Question: which pressure gives TiAl (P4/mmm) a minimum optical phonon frequency of 263.6 cm⁻¹, to within 1.0 cm⁻¹? Runs with Quantum ESPRESSO at the PBE level settle it. The possible settings are 0, 3, 6 and 9 GPa, and no others.

The run at 3 GPa comes first and gives 273.5 cm⁻¹. This exceeds the target, but a single run cannot show the direction. At 9 GPa, the second run yields 290.3 cm⁻¹. A straight line through the last two runs reaches the target near -0.5 GPa. The nearest available setting, 0 GPa, gives 263.8 cm⁻¹. The target, 263.6 cm⁻¹, is met within tolerance, and the search ends.